The task is to identify which of 15 crystals of four elements has an effective electron mass of 1.5 mₑ, within 0.1 mₑ. The effective electron mass is calculated for one candidate at a time with rSCAN in GPAW 26.7.0. Structural relaxation was carried out in advance with PBEsol, not with the method used for the values reported here.

Earlier calculations provide the minimum direct gap for each candidate. These values are given in the following table.

```
candidate,structure,minimum direct gap (eV)
Sc2GaInO6,R3,4.08
AlBSbAs,R3m,1.44
YGa4BN6,P3m1,2.17
YAl4GaN6,Cm,3.55
ScHf2TaO8,I-4,4.44
KLiTa2O6,R3,5.08
LiTa2HO6,R3,4.16
MgZnCd2Te4,P3m1,1.52
AlGaIn2S6,P-6m2,0.82
ZnGa4CdO8,F-43m,2.59
HfTiPb2O6,Fm-3m,2.92
Sr2VGaO6,Fm-3m,1.80
AlGa2BN4,P-42m,3.52
Al4TeSeS2,Pm,1.94
AlGaInAs3,Imm2,0.97
```

Previous results for crystals of four elements suggest that a larger minimum direct gap is mostly accompanied by a larger effective electron mass. The next candidate is chosen on this basis. For AlBSbAs, the first candidate, the calculated effective electron mass is 0.3 mₑ. The result lies below the target, so AlGa2BN4 is taken next because of its larger minimum direct gap of 3.52 eV. It gives 0.3 mₑ. With the result too low, a candidate with a larger minimum direct gap is selected, namely KLiTa2O6 at 5.08 eV. It yields 2.7 mₑ. A linear estimate from the last two results places the target near a minimum direct gap of 4.30 eV. The closest remaining candidate is LiTa2HO6, at 4.16 eV. Its result is 1.5 mₑ. This is the crystal in question, and no further candidates are examined.